Which of 12 crystals that contain germanium has a band gap of 3.1 eV within 0.1 eV is determined by PBE calculations in GPAW, one candidate at a time. Before the calculations, each structure was relaxed with PBEsol. The table lists the known mean atomic mass of every candidate.

| candidate | structure | mean atomic mass (u) |
|---|---|---|
| Ti5GeSnC5 | Cm | 41 |
| Hf3GeO8 | Cmmm | 61 |
| Si2GeC | P3m1 | 35 |
| Si2GeSn3N8 | Imm2 | 43 |
| Ge3Pb | P3m1 | 106 |
| Ti2GeO6 | C222 | 29 |
| Ga2SiGeO7 | Cm | 32 |
| Na2Ga2Si3GeO12 | P1 | 27 |
| Zr3GeO8 | P-4m2 | 40 |
| FeGe2 | I4/mcm | 67 |
| Ge2CO6 | C222 | 28 |
| TiMoGe | P-62m | 72 |

In crystals that contain germanium, earlier results link a higher mean atomic mass mostly to a smaller band gap. This trend guides which candidate comes next.

First, Zr3GeO8 is calculated: 1.1 eV. Since the value falls short of the target, Na2Ga2Si3GeO12 follows, with a lower mean atomic mass (27 u) and a result of 3.9 eV. A straight line through the last two results puts the target at a mean atomic mass of about 31 u. Of those left, Ga2SiGeO7 comes nearest (32 u) and gives 3.1 eV. This crystal satisfies the target within tolerance and is the one sought.